Finding the strain along [0001] under uniaxial stress at which Al2InBP4 (P3m1) reaches a target maximum zone-centre phonon frequency without LO shift

Calculations with PET-OMAD-S in UPET 0.3.1 were used to determine the strain along [0001] under uniaxial stress at which Al2InBP4 (P3m1) attains a maximum zone-centre phonon frequency without LO shift of 682.07 cm⁻¹, within 1.00 cm⁻¹. Only the settings -0.75, 0, +0.75 and +1.5 % are accessible in the present set of runs.

Starting from +1.5 %, we obtain 660.55 cm⁻¹. 0 % was tried next, because the first run, made at the end of the range of settings, gave a value that was too low and left candidates on one side only. It gave 675.32 cm⁻¹.

A straight line through the last two runs reaches the target at about −0.69 %. The nearest available setting, −0.75 %, gives 682.33 cm⁻¹. The result agrees with the target of 682.07 cm⁻¹ within the tolerance, so the search stopped here.

A full record of the runs, kept in the order of execution, is given in the table below.

```
strain (%)  max. phonon at Γ, no LO shift (cm⁻¹)
1.5                                       660.55
0                                         675.32
−0.75                                     682.33
```